Which of 15 crystals that contain tin has a mean nearest-neighbour distance of 2.4367 Å, within 0.0300 Å? The mean nearest-neighbour distance is calculated for one candidate at a time. The calculations use PBE+D3(BJ) in VASP. No calculation is needed for the mean atomic mass. It is known for every candidate, as listed.

| candidate | structure | mean atomic mass (u) |
|---|---|---|
| TaW2SnSe8 | Pmm2 | 108.3 |
| Sn3PbI8 | P-3m1 | 131.5 |
| Sn4TeSe6S | Cm | 92.4 |
| CdCu2SnS4 | C2 | 60.8 |
| VSnTe4 | P3m1 | 113.3 |
| CdSn3O4 | Pmm2 | 66.6 |
| SnPbSbP | R3m | 119.7 |
| TiSn3Se8 | P-3m1 | 86.3 |
| NbSn2Se3S3 | P3m1 | 73.7 |
| W2Sn2SeS7 | Cm | 75.7 |
| SnO2 | P3_221 | 50.2 |
| MgZnSn2O4 | P4/nmm | 48.9 |
| ZnSnSe2 | R3m | 85.5 |
| SiSnTe | P4/nmm | 91.5 |
| Pt3SnSe2S6 | P3m1 | 87.9 |

The choice is guided by earlier results. In crystals that contain tin, the mean atomic mass and the mean nearest-neighbour distance mostly rise together. A higher mean atomic mass points to a larger mean nearest-neighbour distance.

The first calculation is for VSnTe4. It gives a mean nearest-neighbour distance of 2.8333 Å. Too high. The next candidate needs a lower mean atomic mass. That is TiSn3Se8, at 86.3 u. Its result is 2.6844 Å. This lies above the target. A lower mean atomic mass should help. CdCu2SnS4 is taken next, with a mean atomic mass of 60.8 u. The result is 2.4562 Å. This is the crystal we were looking for.